**Selecting a crystal from crystals that contain boron by its density**

Which of 12 crystals that contain boron has a density of 4.23 g/cm³, within 0.09 g/cm³? The density is calculated for one candidate at a time with rev-vdW-DF2 in VASP 6.6.1. For all candidates, the mean atomic mass is available before the search begins. The values are as follows.

| candidate | mean atomic mass (u) |
|---|---|
| GaB7Sb4N4 (Pmm2) | 43.03 |
| ScB7N8 (Imm2) | 14.54 |
| AlGaB2P4 (Imm2) | 30.28 |
| B3PN2 (R32) | 15.24 |
| Ga2BN3 (Amm2) | 32.05 |
| B2SeC (P3m1) | 28.15 |
| AlB7P8 (Pmm2) | 21.90 |
| B2AsN (Pmm2) | 27.64 |
| InB2N3 (Amm2) | 29.74 |
| GaB7P8 (Pmm2) | 24.57 |
| ScGa2B3P6 (P3m1) | 33.56 |
| InB7P8 (Pmm2) | 27.39 |

The choice of candidates is guided by earlier results for crystals that contain boron: there, a higher mean atomic mass mostly comes with a higher density. The first crystal to be calculated is ScB7N8, and the result is 2.51 g/cm³. The last result falls short of the target, so B2SeC is calculated next, with a higher mean atomic mass of 28.15 u. It gives 4.27 g/cm³. This crystal is the one that was looked for, so the search ends here.